# Density of CsPd2F5 (Imma) as a function of biaxial strain in the (001) plane

Goal: find the biaxial strain in the (001) plane at which CsPd2F5 (Imma) has a density of 5.240 g/cm³, within 0.007 g/cm³. We use PET-MAD-S 1.6 calculations in UPET. The data set covers 0, +0.75, +1.5 and +2.25 % and no other settings.

The first run, at 0 %, gives 5.254 g/cm³. Because stretching a crystal usually lowers its density, a value that is too high calls for a move to +0.75 %. The run with +0.75 % gives 5.220 g/cm³. There is no setting within the tolerance. The target, 5.240 g/cm³, lies between the results for 0 % and +0.75 %. No other setting falls between these two. Of the two, 0 % is closer, with 5.254 g/cm³. A linear estimate for the target is about +0.31 %.